The question here is which pressure gives Cs2AgBiBr6 (Fm-3m) a band gap of 1.645 eV, within 0.020 eV, and we settled it with HSE03 calculations in VASP. We took structures that had already been relaxed with HSE06. The available runs are restricted to 0, 2, 4 and 6 GPa, and intermediate settings were not computed.

At 0 GPa, the starting point, the result is 2.052 eV. With the first run at an extreme setting giving too high a value, there was only one way to go, and 2 GPa was run next, giving 1.884 eV. By a linear estimate from the last two results the target lies near 4.8 GPa, so the next run was at 4 GPa, the closest available, giving 1.758 eV. A straight line through the last two runs reaches the target at about 5.8 GPa. The nearest available setting is 6 GPa, which gives 1.653 eV. This lies within the tolerance around the target of 1.645 eV, so the search ends after four runs.